The aim here is to find, among 8 films that contain cadmium, one with a surface energy of 0.58 J/m² to within 0.02 J/m². Each candidate is calculated in turn using PBEsol in CP2K.

The table below summarizes what earlier calculations give for the mean nearest-neighbour distance of each candidate.

```
candidate       crystal structure    film  mean nearest-neighbour distance (Å)
ZnCdO2(010)                Pmc2_1  12.0 Å                                2.005
V2CdO6(010)                  C2/m   5.4 Å                                1.747
In3Cd(0001)              P6_3/mmc  10.8 Å                                3.238
CdPbSe2(10-10)             P6_3mc   3.7 Å                                2.666
CdO(11-20)               wurtzite   7.3 Å                                2.145
CdSe(11-20)             NiAs type   6.1 Å                                2.590
CdGeAs2(110)                I-42d   6.3 Å                                2.488
CdPbTe2(11-20)               R-3m   6.6 Å                                2.942
```

Earlier results for films that contain cadmium show that those with a larger mean nearest-neighbour distance mostly have a lower surface energy, which helps guide the choice here.

First up is CdPbTe2(11-20), which gives 0.47 J/m².

With the result below the target, we try CdPbSe2(10-10), whose mean nearest-neighbour distance of 2.666 Å is smaller. Its result is 0.29 J/m².

Here the trend fails: CdPbSe2(10-10) lands further from the target, so factors other than the mean nearest-neighbour distance must play a part. The search goes on. Since the result is below the target, the next candidate should have a smaller mean nearest-neighbour distance. We pick ZnCdO2(010) (2.005 Å), which gives 0.84 J/m².

A linear estimate through the two most recent results gives a mean nearest-neighbour distance of about 2.317 Å. Of the candidates still available, CdGeAs2(110) lies nearest at 2.488 Å, and its result is 0.57 J/m².

It therefore matches the target of 0.58 J/m², and the search is complete.